The question is at which pressure the density of Ge6O (P-31m) reaches 6.658 g/cm³, within 0.060 g/cm³. We answer it with PBEsol calculations in GPAW 26.7.0. For this question, the choice is limited to 0, 5, 10 and 20 GPa, since those are the only settings at which runs are possible.

Starting at 0 GPa, we obtain 6.338 g/cm³.

The current value is too low, and pressure raises the density. This points to 5 GPa as the next setting. The run gives 6.698 g/cm³.

This is acceptably close to the target of 6.658 g/cm³, so the search is complete.